Among 12 films that contain nitrogen, the task is to find one with an ionisation energy of 5.721 eV, within 0.100 eV. Candidates were run with vdW-DF-C09 in SIESTA, one by one. Be aware that the structures were not relaxed with the same method. The relaxation was done earlier with PBEsol. Previous calculations already provide the band gap for all candidates. They are collected in the table.

```
candidate       crystal structure                   film  band gap (eV)
AlGa5N6(10-10)               P31m                 14.3 Å           2.16
MgGeN2(11-20)                P3m1                  6.4 Å           1.11
ScAlN2(11-20)                P3m1                 10.0 Å           2.31
AlB3PN3(010)                   Cm                  7.0 Å           0.84
Ba3GaN3(0001)              P6_3/m                 14.2 Å           0.54
Sc4AlN5(100)                 I4/m                 13.9 Å           0.42
Si3N4(0001)                P6_3/m                  4.4 Å           1.19
KCSN(010)                    Pbcm                  9.9 Å           4.21
Ga2PN(110)                      –  8 Å, N at the surface           0.15
Sc3In2N5(110)              I4/mmm                  6.8 Å           0.77
NaSnN(11-20)               P6_3mc                 10.0 Å           0.77
GaInSbN(11-20)               P3m1                  7.8 Å           0.20
```

Within films that contain nitrogen, the band gap and the ionisation energy have mostly risen together in earlier results: a larger band gap, a higher ionisation energy. That helps decide where to look. Starting with Ba3GaN3(0001), the calculated ionisation energy is 2.312 eV. Too low, so we looked for a larger band gap. The choice is KCSN(010), whose band gap is 4.21 eV, and the result is 5.783 eV. This crystal is the one we were looking for, so the search stops here.